**Data for crystals of space group Cm: locating a given volume per atom**

A volume per atom of 14.2 Å³, to within 0.5 Å³, is sought among 12 crystals of space group Cm. Each candidate in turn is calculated with PBE in CP2K. The mean atomic mass of each candidate is already known and is listed below.

```
candidate     mean atomic mass (u)
Si3Ge2                       45.90
Y2VGaO7                      37.32
Ge2Sb2S5                     61.01
SiSnC                        52.94
Sr2Sn2As3Cl3                 74.38
W2MoSi5Ge                    75.19
AlGa3In2As6                  76.28
GeSnSe2                      87.32
SiGeC                        37.58
Ti2Si2SN4O                   25.60
Ga3AlN4                      36.52
MgSn5O6                      59.49
```

For crystals of space group Cm, previous results indicate that the mean atomic mass and the volume per atom tend to rise together, a higher mean atomic mass mostly accompanying a larger volume per atom. The next candidate is chosen with this in mind.

For MgSn5O6, the first candidate, the volume per atom comes out at 19.5 Å³. The value is too high. A crystal with a lower mean atomic mass is taken next, Si3Ge2 (45.90 u), and gives 21.7 Å³. The result for Si3Ge2 moved away from the target, against the rule of thumb, so mean atomic mass is not all that counts. The search continues. Since the result exceeds the target, Ti2Si2SN4O is chosen next for its lower mean atomic mass of 25.60 u. Its value is 13.4 Å³. The value is too low. A crystal with a higher mean atomic mass is taken next, Ga3AlN4 (36.52 u), and gives 11.6 Å³. This goes against the rule of thumb: Ga3AlN4 lies further from the target, showing that mean atomic mass is not the whole story. The search goes on. Since the result falls short of the target, SiGeC is chosen next for its higher mean atomic mass of 37.58 u. Its value is 14.5 Å³. The search therefore ends here, after five runs, with this crystal as the answer.